Films with (11-20) faces: looking for a chosen electron affinity

Which of 13 films with (11-20) faces has an electron affinity of 3.611 eV, within 0.100 eV? We calculate the electron affinity one candidate at a time with HSE06@PBE in GPAW 26.7.0. All calculations start from structures relaxed with PBE.

From earlier calculations, the band gap is already known for every candidate:

| candidate | crystal structure | film | band gap (eV) |
|---|---|---|---|
| LaAgO2(11-20) | R-3m | 3.8 Å | 4.0 |
| MgZnSeS(11-20) | P3m1 | 12.1 Å | 3.3 |
| Sr2SO(11-20) | R-3m | 5.9 Å | 2.5 |
| AlGaSbP(11-20) | – | 8 Å, Sb at the surface | 1.7 |
| Ca2ClF3(11-20) | R3m | 7.8 Å | 6.5 |
| NaBiTe2(11-20) | R-3m | 4.5 Å | 2.2 |
| Al2GaSb2As(11-20) | P3m1 | 8.6 Å | 1.4 |
| NaInF4(11-20) | R-3m | 3.9 Å | 6.9 |
| LuF3(11-20) | P-3m1 | 7.7 Å | 9.4 |
| B3SbP2(11-20) | P3m1 | 8.5 Å | 0.8 |
| MgHgS2(11-20) | R3m | 6.2 Å | 2.7 |
| CsRbH2(11-20) | R-3m | 4.4 Å | 3.2 |
| Al2O3(11-20) | R3m | 6.1 Å | 5.7 |

Past results for films with (11-20) faces point the way: a larger band gap has mostly come with a smaller electron affinity, and the choice follows from that. We start with Sr2SO(11-20), which gives an electron affinity of 2.131 eV. Too low a value calls for a smaller band gap. The candidate Al2GaSb2As(11-20), with 1.4 eV, is calculated next and gives 3.804 eV. A straight line through the last two results puts the target at a band gap of about 1.5 eV. Of the candidates left, AlGaSbP(11-20) comes nearest (1.7 eV), and it gives 3.630 eV. This is the crystal we were looking for, so the search stops here.